Selection of a candidate from crystals of space group R-3m on the basis of density

The aim of this search is to identify, among 9 crystals of space group R-3m, one whose density equals 5.862 g/cm³ to within 0.200 g/cm³. Each candidate was calculated individually with the unnamed plane-wave code at the r2SCAN level. The table below lists the candidates together with their mean atomic mass, which is known in advance.

| candidate | mean atomic mass (u) |
|---|---|
| ZrHfN2 | 74.43 |
| Ca3La3Pb2 | 118.92 |
| NiAuO2 | 71.92 |
| Ca2N | 31.39 |
| ZrTaSi2 | 82.09 |
| ZrTiC2 | 40.78 |
| SrReF6 | 48.48 |
| Y3N2 | 58.95 |
| KLuS2 | 69.55 |

For crystals of space group R-3m, earlier calculations indicate that the density is mostly higher where the mean atomic mass is higher. This relation informed the order in which candidates were examined.

The calculation for NiAuO2, the first candidate, gives 10.487 g/cm³. This is too high, so a crystal with a lower mean atomic mass was chosen next: ZrTiC2, with a mean atomic mass of 40.78 u. It gives 5.828 g/cm³. This crystal meets the requirement, and no further candidates were examined.